**Target work function: a search through films that contain copper**

Calculations with revPBE in SIESTA were run on 10 films that contain copper, one at a time, to find one whose work function reached 4.22 eV within 0.07 eV. For each candidate the mean nearest-neighbour distance had been calculated before. The table gives these values.

| candidate | crystal structure | film | mean nearest-neighbour distance (Å) |
|---|---|---|---|
| Cd5Cu2Ag3(11-20) | – | 8 Å, Cu at the surface | 2.75 |
| La3InCu6Pd2(110) | – | 7 Å, Pd at the surface | 2.78 |
| Cu2AgSn(010) | P2_1/m | 6.7 Å | 2.72 |
| LaCuSbO(100) | P4/nmm | 8.2 Å | 2.44 |
| NiCuAuPt3(100) | – | 9 Å, Ni at the surface | 2.58 |
| InCuAuPt3(100) | – | 9 Å, In at the surface | 2.70 |
| LaInCu2(110) | – | 7 Å, In at the surface | 2.84 |
| CuAgAuPt3(100) | – | 9 Å, Ag at the surface | 2.71 |
| La3Sc2InCu6(110) | – | 7 Å, Sc at the surface | 2.87 |
| CoCu2(0001) | P-3m1 | 6.3 Å | 2.54 |

Previous results for films that contain copper had shown that the work function was mostly smaller where the mean nearest-neighbour distance was larger. This was used to pick candidates.

The search began with LaInCu2(110). Result: 2.71 eV.

Too low, so a crystal with a smaller mean nearest-neighbour distance was taken next: NiCuAuPt3(100) (mean nearest-neighbour distance 2.58 Å). It gave 4.43 eV.

The last result was above the target. Next was InCuAuPt3(100), chosen for its larger mean nearest-neighbour distance of 2.70 Å, and it gave 4.20 eV.

Its result lay within the tolerance, so this was the crystal looked for. The search ended after three runs.